# Tuning the band gap of ScGa2InO6 (R3) by biaxial strain in the (0001) plane

We seek the biaxial strain in the (0001) plane that brings the band gap of ScGa2InO6 (R3) to 2.531 eV. The tolerance is 0.010 eV. Calculations use PBE in ABINIT. Calculations are available only at 0, +0.8, +1.6 and +2.4 %.

The first run, at 0 %, gives 2.608 eV. The search began at an end of the available settings. That result exceeds the target. The next candidate is +0.8 %, on the only side left. It yields 2.525 eV.

The result lies within the tolerance. The search ends after two runs. An interpolation between the runs places exactly 2.531 eV at about +0.742 %.